This search looks for the thickness of a film with (001) faces that gives Mg2ZnO3 (Immm) a band gap of 1.697 eV, within 0.060 eV. All runs use HSE06 in VASP. All geometries were relaxed with PBE beforehand. The available settings are 4.5, 9.1, 13.6 and 18.1 Å, and no others can be run.

The first run, at 9.1 Å, gives 2.756 eV.

That is too high, and from one run we cannot tell which way to go, so the second run is at 4.5 Å. It gives 1.732 eV.

The target of 1.697 eV is met within the tolerance, and the search ends here.